The question is which biaxial strain in the (001) plane brings the volume per atom of LuNiBi (half-Heusler) to 20.94 Å³ within 0.02 Å³. I calculate this with PBEsol in VASP. Runs were possible only at -1.5, -1, -0.5 and 0 %, so the answer is limited to these settings.

Starting at -0.5 %, I get 20.79 Å³. The value so far is too low. Since stretching a crystal usually gives it more volume, I moved to 0 %, which gave 20.94 Å³. This result is within the tolerance, which ends the search after two runs.